**Picking a crystal by its minimum direct gap from crystals of space group C2/m**

To find which of 11 crystals of space group C2/m has a minimum direct gap of 3.337 eV, within 0.100 eV, we run r2SCAN calculations in GPAW 26.7.0 on one candidate at a time. Earlier calculations give the formation energy of each candidate:

| candidate | formation energy (eV/atom) |
|---|---|
| Ge6TeSe5 | -0.118 |
| TiO2 | -3.302 |
| BiS2 | -0.362 |
| AgPSe2 | -0.052 |
| Pb5Se3S2 | -0.674 |
| Nb2O5 | -2.930 |
| Sc2AlIn2N5 | -1.026 |
| HfMoN2O2 | -1.737 |
| Li2ScBiS4 | -1.441 |
| In4SiO8 | -1.876 |
| Hf2Al2O7 | -3.291 |

Earlier results for crystals of space group C2/m show that those with a higher formation energy mostly have a smaller minimum direct gap. We use this to guide the choice.

Starting with Hf2Al2O7, we get a minimum direct gap of 4.132 eV. This lies above the target. A crystal with a higher formation energy comes next, namely Nb2O5 (-2.930 eV/atom), and the result is 3.321 eV. So this is the crystal we wanted, found after two runs.